For TmZn (CsCl type), the density of states near the Fermi level is to be brought to 3.856 states/eV per atom, within 0.006 states/eV per atom, by choice of biaxial strain in the (001) plane. Each run is a calculation with PBEsol in FLEUR. Admissible settings: -2.4, -1.2, 0, +1.2 and +2.4 %. No intermediate values can be computed.

The first run, at 0 %, gives 3.885 states/eV per atom. Since the value exceeds the target and one run gives no direction, the next run is at -1.2 %. The result is 3.858 states/eV per atom. With 3.858 states/eV per atom at -1.2 %, the condition is fulfilled after two runs.